## Searching crystals that contain iron for a wanted maximum zone-centre phonon frequency without LO shift

Our aim was to find a candidate among 12 crystals that contain iron with a maximum zone-centre phonon frequency without LO shift within 20.0 cm⁻¹ of 1071.1 cm⁻¹. The calculations were done one crystal at a time in MACE with MACE-MPA-0.

For each candidate, the mean nearest-neighbour distance is known from previous calculations:

```
candidate	structure	mean nearest-neighbour distance (Å)
Fe4Co3Pd	Cmmm	2.48
Fe3Co2Ni	P-3m1	2.47
Nb2FeRu	P4/mmm	2.69
Mn3GaFe3Ge	P4mm	2.56
CaFe2Se4	spinel	2.51
FeBiSO2	P4mm	2.15
MnFePdPt	Pmmm	2.68
YFeBC	P4mm	1.89
Sr2HfFeO6	Fm-3m	2.15
FeRh2O4	spinel	2.04
Mn2CdFe4Ge	R-3m	2.43
MnFeCoNi5	Pmm2	2.50
```

To pick candidates, we used a trend from earlier results for crystals that contain iron. There, a larger mean nearest-neighbour distance mostly comes with a lower maximum zone-centre phonon frequency without LO shift.

For CaFe2Se4, our first candidate, we get a maximum zone-centre phonon frequency without LO shift of 233.0 cm⁻¹.

This is lower than we want, so we went to YFeBC, whose mean nearest-neighbour distance of 1.89 Å is smaller. We get 1067.0 cm⁻¹.

Since this is within the tolerance of the target, we can stop here.